This search looks for the pressure that gives MgAlGaO4 (R3m) a band gap of 3.27 eV, with a tolerance of 0.02 eV. All runs use PBEsol in VASP. The available settings are limited to 0, 3, 6 and 9 GPa.

At 6 GPa, the first result is 3.16 eV.

Too low, but the direction is not yet known, so the next run is at 3 GPa. It gives 3.04 eV.

By a straight line through the two latest values, the target lies at about 8.7 GPa. At 9 GPa, the nearest setting, the result is 3.26 eV.

This meets the target of 3.27 eV within the tolerance, and the search stops after three runs.